## Search among films with (110) faces for a given ionisation energy

This search looks for an ionisation energy of 5.265 eV, within 0.100 eV, among 15 films with (110) faces. Each candidate is calculated in turn, using HSE06@PBE in GPAW 26.7.0. The crystal structures were relaxed with r2SCAN before these calculations.

Earlier calculations provide the band gap for all candidates, as listed here.

```
candidate        crystal structure              film  band gap (eV)
KCl(110)                 rock salt             6.6 Å           5.37
SrMgSe2(110)                P4/mmm             8.9 Å           1.80
SnSeS(110)                    Imma             8.0 Å           1.50
BaWO4(110)                I4_1/amd             5.7 Å           6.19
Si3Ge(110)                    Pmma   4.1 Å, H-capped           3.39
GaAs(110)              zinc blende             8.0 Å           1.65
Pb2SeS(110)                 P4/mmm             6.0 Å           2.07
SrS(110)                 rock salt             8.5 Å           3.14
GaAgSe2(110)                 I-42d             4.2 Å           3.22
MgPb2Te2Se(110)               I4mm             6.3 Å           1.11
SnSiO4(110)                 C222_1            10.2 Å           4.34
AlSb(110)              zinc blende             6.6 Å           0.64
MgGeP2(110)                  I-42d             8.2 Å           1.77
Cs2NaInCl6(110)              Fm-3m            11.1 Å           4.34
SnC(110)               zinc blende  10.8 Å, H-capped           2.40
```

The search relies on a rule for films with (110) faces. From earlier results, those with a larger band gap mostly show a higher ionisation energy.

The first candidate is SnSiO4(110). Its ionisation energy comes out as 9.703 eV. This is too high. So a crystal with a smaller band gap is next: AlSb(110), with 0.64 eV. It gives 5.250 eV. The search is complete. This is the crystal it was looking for.